**The biaxial strain in the (11-20) plane at which In5As3P2 (R3m) reaches a given in-plane stress**

At which biaxial strain in the (11-20) plane does the in-plane stress of In5As3P2 (R3m) reach 1.6 GPa, within 0.2 GPa? Calculations with PBEsol in VASP 6.6.1 answer this. For this question the available settings are -1.5, -0.75, +0.75 and +1.5 %, and the answer must be drawn from among them.

A first calculation at -0.75 % yields -0.9 GPa. It helps here to recall that more stretching needs more tensile stress. The value obtained so far is too low, so the next run uses +0.75 %, on the side this indicates, and yields 0.8 GPa. A straight line through the last two runs reaches the target at about +1.46 %. The nearest setting available is +1.5 %, which gives 1.7 GPa. This is close enough to the target, and no further run is needed.